Selecting from films that contain aluminium by electron affinity

Target: an electron affinity of 2.07 eV ± 0.06 eV, sought among 9 films that contain aluminium. Each candidate is a separate revPBE calculation in SIESTA. Geometry relaxation was done separately with PBEsol, and the resulting structures were used as they stood. The candidates and their band gaps, as obtained in earlier calculations, are as follows:

| candidate | crystal structure | film | band gap (eV) |
|---|---|---|---|
| ScAlInN3(11-20) | P3m1 | 7.8 Å | 0.4 |
| YSc2AlN4(010) | Cm | 7.9 Å | 0.5 |
| Al3Ga10C2(0001) | – | 12 Å, Al at the surface | 0.2 |
| ScAlN2(11-20) | P3m1 | 5.0 Å | 1.9 |
| GaAlN2(11-20) | P3m1 | 4.7 Å | 1.7 |
| GaAl3N4(11-20) | P3m1 | 7.8 Å | 2.6 |
| AlAs(10-10) | wurtzite | 17.4 Å | 1.6 |
| AlGaInAs3(010) | Cm | 6.2 Å | 0.4 |
| Y3AlO6(010) | Cm | 3.5 Å | 3.3 |

Earlier results for films that contain aluminium show that those with a larger band gap mostly have a smaller electron affinity, and this guided the choice of candidates.

1. The search begins with ScAlInN3(11-20), whose electron affinity comes out at 3.32 eV.
2. As the result exceeds the target, the next candidate has a larger band gap. ScAlN2(11-20) (1.9 eV) yields 2.06 eV.

This crystal is therefore the one sought, and the search ends here.